Using HSE06@PBE in GPAW, I searched for the biaxial strain in the (0001) plane at which the minimum direct gap of B2PN (R3m) equals 2.262 eV, within a tolerance of 0.004 eV. Before these calculations, the structures were relaxed with PBE. Please keep in mind that the runs are restricted to -0.75, 0, +0.75 and +1.5 %.

The calculation at +1.5 %, the first of the series, gave 2.215 eV. +0.75 % was tried next, because the first run, made at the end of the range of settings, gave a value that was too low and left candidates on one side only. It gave 2.262 eV. As this is within the tolerance, no further runs were needed. The search took two runs in total.